The question here is which of 10 crystals that contain nickel has a volume per atom of 11.3 Å³, within 0.2 Å³. We calculate the volume per atom one candidate at a time with PET-OMat-S in UPET 0.3.1. To guide the choice we have the mean atomic mass for all candidates, as listed here.

| candidate | mean atomic mass (u) |
|---|---|
| NiAg (P4/mmm) | 83 |
| ScZnNi (Cmcm) | 56 |
| FeNi3 (P4/mmm) | 58 |
| Mn2CoNiP2 (P2_1/m) | 48 |
| MgNi4Ge (P-6m2) | 55 |
| Fe14CoNiN4 (I4/mmm) | 48 |
| NiO (P4_2/mmc) | 37 |
| CoNi2Pd (P4/mmm) | 71 |
| BaNi2GeSn (I4mm) | 89 |
| Co2NiSiGe (P3m1) | 55 |

To choose the next candidate, we lean on earlier results for crystals that contain nickel, which show that those with a higher mean atomic mass mostly have a larger volume per atom. First up is BaNi2GeSn, with a volume per atom of 22.2 Å³. Too high. NiO, whose mean atomic mass is 37 u, is lower in mean atomic mass and gives 10.5 Å³. With the value below the target, Mn2CoNiP2 is tried next for its higher mean atomic mass of 48 u. The result is 11.3 Å³. This is the crystal we were looking for, so the search ends here.